InCuO2 (R-3m): finding the pressure that gives the wanted band gap

This entry records a search over pressure for InCuO2 (R-3m). The target is a band gap of 0.58 eV, within 0.01 eV, and each run is an LDA calculation in FLEUR. I used structures relaxed with PBEsol as input for these calculations. The available runs cover 0, 1.5, 3 and 6 GPa and nothing in between.

I start at 1.5 GPa and get 0.47 eV. Since the result is too low and one point gives no direction, I add a run at 0 GPa. It gives 0.43 eV.

A linear estimate gives about 5.6 GPa. The nearest available setting is 6 GPa, and there the value is 0.57 eV. At 6 GPa I get 0.57 eV, which meets the target of 0.58 eV. In total I made three runs.

All runs described above are listed below in the order I made them.

| pressure (GPa) | band gap (eV) |
|---|---|
| 1.5 | 0.47 |
| 0 | 0.43 |
| 6 | 0.57 |